# Search for a target minimum direct gap among crystals of space group R3 that contain oxygen

The minimum direct gap of 12 crystals of space group R3 that contain oxygen is calculated one candidate at a time, with HSE06@PBE in GPAW 26.7.0, until one comes within 0.100 eV of 5.329 eV. These calculations used structures relaxed in advance with r2SCAN.

The mean atomic mass of each candidate is already known and is listed below.

| candidate | mean atomic mass (u) |
|---|---|
| AlGa3O6 | 33 |
| MgCdWGeO6 | 49 |
| Li2ZrTeO6 | 33 |
| Na2TaNbO6 | 42 |
| HfZn2SnO6 | 52 |
| ZnCdSiGeO6 | 37 |
| Mg2SiGeO6 | 25 |
| Zn2SiSnO6 | 37 |
| YAl3O6 | 27 |
| Li2TaNbO6 | 38 |
| Li2WSnO6 | 41 |
| MgHfCdGeO6 | 48 |

Among crystals of space group R3 that contain oxygen, earlier calculations indicate that those with a higher mean atomic mass generally have a smaller minimum direct gap, and the selection was made on this basis. For the first candidate, Li2WSnO6, the minimum direct gap comes out as 4.772 eV. To raise the result, a candidate with a lower mean atomic mass is selected: ZnCdSiGeO6 (37 u), giving 4.425 eV. The result for ZnCdSiGeO6 moved away from the target, contrary to the rule of thumb, so the mean atomic mass does not alone determine the outcome. The search continues. Since the result is too low, AlGa3O6 is chosen next for its lower mean atomic mass of 33 u. Its calculated value is 5.351 eV. Its value lies within the tolerance, and it is thus the crystal sought.